### Search over strain along [100] under uniaxial stress for a given transverse strain in FeNi2Pt (Pmma)

At which strain along [100] under uniaxial stress does the transverse strain of FeNi2Pt (Pmma) reach 0.608 %, within 0.090 %? This is answered with EAM calculations in LAMMPS. The accessible settings are limited to -2.4, -1.2, +1.2 and +2.4 %, and no intermediate values can be run.

A first run at -1.2 % yields 0.422 %.

It is known that a crystal that is stretched in one direction usually shrinks across it. With the current value too low, the search moves to -2.4 %, and the run returns 0.860 %. None of the available settings gives a result within the tolerance. The target of 0.608 % falls between the results of the neighbouring settings -2.4 % and -1.2 %. -1.2 % is the closer of the two, with 0.422 %, and a straight line between both results meets the target at about -1.7 %.